At which biaxial strain in the (001) plane does the band gap of CdSnO3 (C2/m) reach 1.099 eV, within 0.004 eV? We answer this with r2SCAN calculations in VASP. The available settings are -3, -2, -1 and 0 %. No other settings can be run.

First run: 0 %, giving 1.145 eV.

The first run was at an end of the available range, and the result came out too high. This leaves settings on one side only. The next choice is −1 %, which gives 1.129 eV.

Drawing a straight line through the last two results gives about −2.9 %. At −3 %, the nearest setting, the result is 1.058 eV.

A linear estimate from the last two runs puts the target near −1.8 %. We run at −2 %, the closest setting, and get 1.098 eV.

The result meets the target of 1.099 eV within the tolerance. The search ends after four runs.